Using GPAW 26.7.0 with GLLB-SC, we look for the strain along [0001] under uniaxial stress at which the minimum direct gap of K4CdP2 (R-3m) comes to 3.128 eV, to within 0.007 eV. Before the calculations, each structure was relaxed with LDA. Runs are possible only at 0, +1, +2 and +3 %.

First run: 0 %, giving 3.150 eV.

Too high: that was the outcome of the first run, made at the end of the available range. With the search now confined to one side, +1 % is tried next and gives 3.114 eV.

No setting meets the tolerance. The neighbouring settings 0 % and +1 % bracket the target of 3.128 eV, but neither result lies close enough. Closest is +1 %, at 3.114 eV. A straight line between the two results reaches the target at about +0.6 %.